The question for this part of the work was which of 8 crystals that contain silicon reaches a volume per atom of 23.9 Å³, within 0.8 Å³. We answered it with r2SCAN calculations in VASP, one candidate after another. Below, each candidate appears with its mean atomic mass, which was available from the outset.

| candidate | structure | mean atomic mass (u) |
|---|---|---|
| ZrNiSi | Pnma | 59.33 |
| SiGeSnTe6 | Cc | 109.45 |
| TiW3Si2C6 | P31m | 60.64 |
| HfTiSi2 | Cmmm | 70.63 |
| SiSn3 | P-4m2 | 96.05 |
| Ti2V2Si3Ge | Pmmm | 44.31 |
| Zr2HfSiO8 | C2/m | 43.08 |
| Si3Sn2 | Imm2 | 64.33 |

Within crystals that contain silicon, earlier results show the mean atomic mass and the volume per atom rising together for the most part, with a higher mean atomic mass mostly meaning a larger volume per atom, and this informed the order of the search.

For TiW3Si2C6, the first candidate, the volume per atom turned out to be 12.1 Å³. That was lower than wanted, so the search continued with SiSn3, which has a higher mean atomic mass at 96.05 u. Its result was 31.2 Å³. Since the value lay above the target, the next candidate was HfTiSi2, which has a lower mean atomic mass of 70.63 u, and its calculation returned 15.9 Å³. After three runs, the search closes without finding the crystal it was looking for. The rule behind the search, applied to the results so far, calls for a mean atomic mass between 70.63 u and 96.05 u, but no candidate that remains untried lies within those bounds. Of the crystals computed, SiSn3 came closest, with 31.2 Å³.